The aim is to find the strain along [0001] under uniaxial stress that brings the uniaxial stress of Sn3N4 (P6_3/m) to 1.6 GPa, with a tolerance of 0.3 GPa. Runs were done with r2SCAN in the unnamed code. It should be kept in mind that calculations are possible at -1.5, -0.75, +0.75 and +1.5 % and at no other settings.

The initial run was done at -0.75 % and yields -1.7 GPa. The value so far is too low. Since more stretching needs more tensile stress, the next run uses +0.75 %, which gives 1.8 GPa. The target of 1.6 GPa is thus met within tolerance, and the search stops here. Interpolating between the runs, a value of exactly 1.6 GPa is estimated at about +0.664 %.